Which biaxial strain in the (110) plane gives AlBN2 (P-4m2) an in-plane stress of -4.971 GPa, within 0.900 GPa? Runs with PET-OMAD-S in UPET are used to find it. Runs are available only at -2, -1, +1 and +2 %.

Starting at +1 %, the calculation gives 4.328 GPa.

The last result was too high. The next setting was chosen on the side indicated by a known effect. That effect is that more stretching needs more tensile stress. With -2 %, the value is -9.426 GPa.

A straight line through the last two runs reaches the target at about -1.0 %. The nearest available setting is -1 %. It gives -4.461 GPa.

The target of -4.971 GPa is reached within the tolerance. The search ends here after three runs.